The question is at which share of Ge replaced by Sn the lattice parameter a of CaGaGeH (P3m1) reaches 4.33 Å, within 0.01 Å. Calculations with PBEsol in ABINIT answer it. Each run must use one of the settings 0, 33.3, 66.7 and 100 %.

Run one is at 33.3 %. It gives 4.18 Å.

The target is higher. With one run only, the way to go is unclear. The next run is at 100 %. It gives 4.33 Å.

The tolerance is met. The search is complete after two runs.